Finding a target shear modulus among crystals of space group Amm2

Among 12 crystals of space group Amm2, which one has a shear modulus of 78.67 GPa (within 3.00 GPa)? We compute candidates singly with MACE-MPA-0 in MACE. We start from the volume per atom of the candidates, which earlier calculations provide and the following table shows.

\begin{tabular}{lr}
\hline
candidate & volume per atom (Å³) \\
\hline
Fe4CoNi & 11.755 \\
MgBe3O4 & 8.590 \\
ScZr2Ru3P3 & 15.301 \\
TaRuW & 15.981 \\
ZnCu5O6 & 11.227 \\
Ta2Ag2P3Cl3 & 19.481 \\
Cd2Ag2AsPO8 & 13.670 \\
ZnCdGe4O10 & 11.808 \\
Ag2AuSn & 19.553 \\
Li8TiSnO8 & 10.692 \\
InCuSe2 & 25.430 \\
BaZrSi2 & 26.209 \\
\hline
\end{tabular}

We let earlier results guide the choice: for crystals of space group Amm2, the shear modulus is mostly lower where the volume per atom is larger. First we compute ScZr2Ru3P3 and find a shear modulus of 89.89 GPa. Too high, so we turn to a larger volume per atom and pick TaRuW (15.981 Å³). The result is 77.51 GPa. This meets the target 78.67 GPa, so this crystal is the one we look for. The search ends after two runs.